How the pressure must be set to reach the wanted mean nearest-neighbour distance in TaNb4N5 (R-3m)

We seek the pressure at which TaNb4N5 (R-3m) has a mean nearest-neighbour distance of 2.2009 Å (tolerance 0.0010 Å). The mean nearest-neighbour distance is calculated with PBE, using VASP 6.6.1. Only 0, 3, 6 and 12 GPa may be used as settings for the runs.

At 3 GPa the result is 2.1944 Å.

The value so far is too low. Since pressure usually brings the atoms closer together, the next setting to try is 0 GPa, which gives 2.2009 Å. The result agrees with the target of 2.2009 Å within the tolerance, so no further runs are needed.